Which of 13 crystals that contain nitrogen has a band gap of 2.9 eV, within 0.1 eV? Candidates were calculated one after another with TPSSh in VASP. For the geometries, we relied on an earlier relaxation with r2SCAN. Each candidate's mean atomic mass, known in advance, appears in the table below.

```
candidate  structure  mean atomic mass (u)
ZnMoN2      P6_3/mmc                    47
YN         rock salt                    51
CuCSN         P6_3mc                    30
CuTeCN        P6_3mc                    54
LaY3N4         Pm-3m                    58
CuSeCN        P6_3mc                    42
LaYN2         P4/mmm                    64
Mg3BN3        P4/mmm                    18
AgC2N3          Cmcm                    29
MgMoN2      P6_3/mmc                    37
Al5InN6         P3m1                    28
AlN         wurtzite                    20
CuCNO         P6_3mc                    26
```

In earlier results for crystals that contain nitrogen, those with a higher mean atomic mass were mostly found to have a smaller band gap, and the candidates were selected accordingly.

With MgMoN2 as the first candidate, the band gap is 1.2 eV. With the value below the target, we turned to AlN, whose mean atomic mass is lower at 20 u, giving 5.1 eV. From the last two results, a straight line meets the target at a mean atomic mass of roughly 30 u. Among those left, CuCSN is nearest with 30 u, and its result is 2.9 eV. This value for CuCSN, 2.9 eV, meets the target, completing the search.